Finding the pressure for a target lattice parameter c in MgGeO3 (I4/mcm)

For MgGeO3 (I4/mcm), the lattice parameter c depends on the pressure. This search finds the pressure that gives a lattice parameter c of 7.1373 Å, within 0.0030 Å. The calculations are done with rigid-ion Morse in LAMMPS. Only the settings 0, 2.5, 5, 7.5 and 10 GPa are available for runs.

The starting setting is 0 GPa. The calculated value there is 7.2052 Å. The current value is too high. It is known that pressure usually shortens the lattice parameters. The search therefore moves to 5 GPa, which gives 7.1709 Å. A linear estimate from the last two runs puts the target near 9.9 GPa. The closest setting that can be used is 10 GPa. It gives 7.1388 Å. The result matches the target of 7.1373 Å within the tolerance. No further runs are needed.